The pressure at which the band gap of AlInAsP (Pmm2) reaches 1.570 eV, within 0.008 eV, is sought. It is determined by calculations with HSE06@PBE in GPAW. The crystal structures were relaxed beforehand with PBE. No settings other than 0, 0.5, 1 and 1.5 GPa are available for runs.

The initial run is carried out at 0.5 GPa and gives 1.628 eV. As the result is too high and a single run does not indicate the direction, a second calculation is performed at 1.5 GPa, yielding 1.727 eV. A straight line through the last two runs reaches the target at about -0.09 GPa. The nearest available setting, 0 GPa, gives 1.575 eV. Agreement with the target within the tolerance is reached, and the search is closed, three runs having been made.